We search among 9 films that contain arsenic for one with a work function of 4.577 eV within 0.030 eV, computing one candidate at a time with PBE in GPAW 26.7.0. For each candidate, the mean nearest-neighbour distance is known from earlier calculations. The table lists these values.

| candidate | crystal structure | film | mean nearest-neighbour distance (Å) |
|---|---|---|---|
| TaAs(100) | I4_1md | 8.7 Å | 2.58 |
| CoAgAs4(010) | P2_1/c | 9.0 Å | 2.35 |
| CuAsS(010) | Pnma | 7.7 Å | 2.26 |
| Nb2AsP(010) | Pc | 9.6 Å | 2.52 |
| CoNiSi2As2(11-20) | R3m | 6.1 Å | 2.35 |
| Sc2AlAs3(001) | Immm | 17.2 Å | 2.65 |
| AgAs2(001) | Pnnm | 6.8 Å | 2.53 |
| NbVAs4(010) | Cm | 5.0 Å | 2.52 |
| Ni2AsI(11-20) | P-6m2 | 7.5 Å | 2.41 |

Among films that contain arsenic, a larger mean nearest-neighbour distance has mostly gone together with a smaller work function in earlier results, and the search makes use of this.

1. We start with AgAs2(001). The calculation gives 4.073 eV.
2. Since the result is too low, we go to a smaller mean nearest-neighbour distance: CoAgAs4(010), at 2.35 Å, gives 4.574 eV.

The result lies within the tolerance. We take this crystal as the answer and end the search.